### Electron affinity across sheets that contain tellurium: search for a target value

Using VASP with rev-vdW-DF2, candidates from 10 sheets that contain tellurium are calculated one by one until one has an electron affinity of 4.139 eV within 0.040 eV. Listed below is the band gap for each candidate, taken from earlier calculations.

\begin{tabular}{lrr}
\hline
candidate & form & band gap (eV) \\
\hline
SnTe & single layer & 0.6 \\
Ge4TeSe3 & single layer & 1.0 \\
BiSbTe3 & single layer & 0.8 \\
PbSb2Te4 & 2 layers & 0.4 \\
WMoTe2S2 & single layer & 1.3 \\
HgPbTe2 & single layer & 0.5 \\
MoTe2 & turned 180°, Te over Te & 1.1 \\
FeTe2C2N2 & single layer & 1.0 \\
WTe2 & turned 180°, Te over W & 1.0 \\
GeBi2Te4 & parallel, Te over Bi & 0.7 \\
\hline
\end{tabular}

Earlier results for sheets that contain tellurium show that those with a larger band gap mostly have a smaller electron affinity. This guides the choice.

Starting with Ge4TeSe3 gives 3.582 eV.

Below target, so the search moves to a smaller band gap: SnTe at 0.6 eV gives 4.129 eV.

This crystal is the one sought, matching 4.139 eV. The search ends after two runs.